Worked example: choosing among crystals that contain arsenic by minimum optical phonon frequency

Which of 10 crystals that contain arsenic has a minimum optical phonon frequency of 58 cm⁻¹, to within 2 cm⁻¹? We calculate the minimum optical phonon frequency for one candidate at a time, using PBEsol+D3(BJ) in SIESTA 5.4.2.

From earlier calculations we have the mean nearest-neighbour distance for each candidate. These values are shown below.

```
candidate,mean nearest-neighbour distance (Å)
AlInSbAs (P-4m2),2.59
ZnCdAsI (P3m1),2.57
Al3As2P (Imm2),2.39
GaInSbAs (Pmm2),2.57
Al5As2P3 (I-4m2),2.39
AlGa2SbAs2 (I-4m2),2.49
Al2AsP (R3m),2.38
AlAs (wurtzite),2.45
InAs (wurtzite),2.63
Al2SbAs (R3m),2.51
```

For crystals that contain arsenic, earlier results indicate that mean nearest-neighbour distance and minimum optical phonon frequency mostly run against each other. A larger mean nearest-neighbour distance tends to mean a smaller value of minimum optical phonon frequency, and we let this steer the search.

First we calculate AlInSbAs and obtain a minimum optical phonon frequency of 39 cm⁻¹. This is too low, so we turn to a crystal with a smaller mean nearest-neighbour distance: AlGa2SbAs2, whose mean nearest-neighbour distance is 2.49 Å. It gives 55 cm⁻¹. The straight line through the two latest results meets the target at a mean nearest-neighbour distance of about 2.47 Å. Among the remaining crystals AlAs, with 2.45 Å, is closest, and its result is 64 cm⁻¹. We now check whether any candidate remains worth computing. The results collected so far, interpreted through the rule that guided the search, indicate that the wanted crystal has a mean nearest-neighbour distance between 2.45 Å and 2.49 Å. Among the untried candidates there is none with a mean nearest-neighbour distance in that range, so the search for 58 cm⁻¹ ends here after three runs. The closest value we reached was 55 cm⁻¹, belonging to AlGa2SbAs2.